Which of the crystals of space group P6_3/mmc reaches a given volume per atom

This part of the data set asks which of 11 crystals of space group P6_3/mmc has a volume per atom of 19.3 Å³, within 0.5 Å³. The volume per atom is calculated for one candidate at a time with PBE in VASP 6.6.1. The following table shows the mean atomic mass of all candidates, known in advance.

\begin{tabular}{lr}
\hline
candidate & mean atomic mass (u) \\
\hline
CoTeH & 62.5 \\
RbIr3 & 165.5 \\
GaAsSe3 & 76.3 \\
Li3B & 7.9 \\
SiGe & 50.4 \\
Al3As & 39.0 \\
CaC & 26.0 \\
CaBeSe & 42.7 \\
ZnSbO2 & 54.8 \\
HfAl2N3 & 45.7 \\
AlO & 21.5 \\
\hline
\end{tabular}

Within crystals of space group P6_3/mmc, previous results show a link between the two properties: a higher mean atomic mass mostly means a larger volume per atom. The next candidate is chosen with this in mind. The first candidate is Al3As, and its volume per atom comes out as 17.6 Å³. To bring the result up, the search picks a crystal with a higher mean atomic mass: SiGe (50.4 u). It gives 21.4 Å³. A linear estimate from the last two results places the target near a mean atomic mass of 44.1 u. The closest remaining candidate is CaBeSe, at 42.7 u. It gives 19.5 Å³. This crystal fits the search, and no further candidates are needed.